## Lattice parameter c of InSe (I4/mcm) as a function of share of In replaced by Ga

Which share of In replaced by Ga gives InSe (I4/mcm) a lattice parameter c of 6.706 Å within 0.009 Å? Calculations with PBEsol in the unnamed plane-wave code answer this. The accessible settings are limited to 0, 25, 50, 87.5 and 100 %.

The search begins at 100 %, with a result of 6.192 Å. At the end of the range, the first run fell short of the target. That leaves the settings on one side only. With 87.5 %, the result is 6.318 Å. A straight line through the two latest results crosses the target at roughly 49 %. With 50 % as the nearest available setting, the run gives 6.470 Å. The direction is right, so the search continues further, to 25 %, and obtains 6.686 Å. The last step did not go far enough. Continuing in the same direction to 0 % yields 6.730 Å. The search ends without a match. The results at 0 % and 25 %, which are neighbours among the available settings, bracket 6.706 Å, yet both fall outside the tolerance. 25 % comes closest, at 6.686 Å. Linear interpolation puts the target near 14 %.